This search determined the share of In replaced by Al at which the volume per atom of GaIn4P5 (R3m) equalled 21.46 Å³ within 0.20 Å³, using PBE in the unnamed plane-wave code. The runs were restricted to the following settings: 0, 25, 50, 87.5 and 100 %.

The search began at 25 %, where the calculation gave 24.10 Å³. With the result too high and no direction yet known, the next run was placed at 0 %. It gave 25.34 Å³. The straight line through the two most recent results crossed the target near 78 %. At 87.5 %, the nearest available setting, the result was 21.38 Å³. This lay within the tolerance, and no further settings were tried.

The table below gives every run described above, in the order of execution.

\begin{tabular}{lr}
\hline
share replaced (\%) & volume per atom (Å³) \\
\hline
25 & 24.10 \\
0 & 25.34 \\
87.5 & 21.38 \\
\hline
\end{tabular}